Using r2SCAN in VASP, candidates from 10 crystals of space group P1 are calculated one after another until one has a minimum direct gap of 1.6 eV, within 0.1 eV.

Known volume per atom of the candidates, from earlier calculations, is listed below.

<table>
<tr><th>candidate</th><th>volume per atom (Å³)</th></tr>
<tr><td>SiO2</td><td>17.1</td></tr>
<tr><td>Si6Ge3Sn3N16</td><td>12.3</td></tr>
<tr><td>Ag4SiGeS6</td><td>21.6</td></tr>
<tr><td>Ge2SnS2O4</td><td>17.9</td></tr>
<tr><td>Si5Ge7N16</td><td>11.5</td></tr>
<tr><td>SnO2</td><td>27.5</td></tr>
<tr><td>SiGeO4</td><td>18.0</td></tr>
<tr><td>Re2MoSe4</td><td>21.6</td></tr>
<tr><td>GeO2</td><td>19.7</td></tr>
<tr><td>Ga2TeSe2</td><td>27.6</td></tr>
</table>

Among crystals of space group P1, a larger volume per atom has mostly gone with a smaller minimum direct gap in earlier results, and the choice follows this.

First: Si5Ge7N16, with a minimum direct gap of 3.9 eV.

Too high. Next comes SiGeO4, with a larger volume per atom of 18.0 Å³, giving 5.1 eV.

For SiGeO4, the result moved away from the target. Volume per atom does not tell the whole story, so the search continues. As the value is above the target, Ga2TeSe2 is chosen next for its larger volume per atom of 27.6 Å³. It yields 1.6 eV.

This is the crystal the search was for, and no further candidate is checked.